Using PBE in VASP, the density is calculated candidate by candidate until one of the 9 crystals of two elements comes within 0.2 g/cm³ of 4.8 g/cm³.

Known values of mean atomic mass for all candidates are listed here.

```
candidate           mean atomic mass (u)
Si3P4 (Ama2)                       29.74
NaSr (Fd-3m)                       55.30
Al6Ir (R-3)                        50.59
Ca3Ti (Cu3Au type)                 42.03
CaB3 (P6/mmm)                      18.13
Cu3Sn2 (R-3m)                      85.61
KAl2 (rutile)                      31.02
InTe (I4/mcm)                     121.21
Ti2Br3 (P-3m1)                     67.09
```

For crystals of two elements, earlier results suggest that the density is mostly higher where the mean atomic mass is higher. Candidates are chosen with this in mind.

For InTe, the first candidate, the result is 6.0 g/cm³.

That is too high, so a crystal with a lower mean atomic mass comes next: Cu3Sn2, with 85.61 u. It gives 5.9 g/cm³.

Too high. The search turns to NaSr, whose mean atomic mass of 55.30 u is lower, and finds 1.9 g/cm³.

A linear estimate from the last two results gives a mean atomic mass of about 77.27 u. With 67.09 u, Ti2Br3 is the closest of the remaining crystals, and it yields 4.8 g/cm³.

This crystal is the one that was looked for, found after four runs.